**Pressure required for a target lattice parameter b in InSn (Cmme)**

The question considered is which pressure brings the lattice parameter b of InSn (Cmme) to 4.55 Å, with a tolerance of 0.01 Å. It is answered by PBE calculations in the unnamed plane-wave code. Results exist for the settings 0, 0.5, 1 and 1.5 GPa only. Intermediate settings were not computed.

The search begins at 0 GPa, where the result is 4.63 Å. As pressure usually shortens the lattice parameters, and the value obtained so far was too high, the search continued with 0.5 GPa. The result was 4.59 Å.

On a straight line through the last two results, the target lies at approximately 1.00 GPa. At 1 GPa, the closest available setting, the value is 4.57 Å. A straight line through the last two runs reaches the target at about 1.50 GPa. The nearest available setting is 1.5 GPa, which gives 4.55 Å. The result is close enough to 4.55 Å, so no further runs are needed. The search took four runs.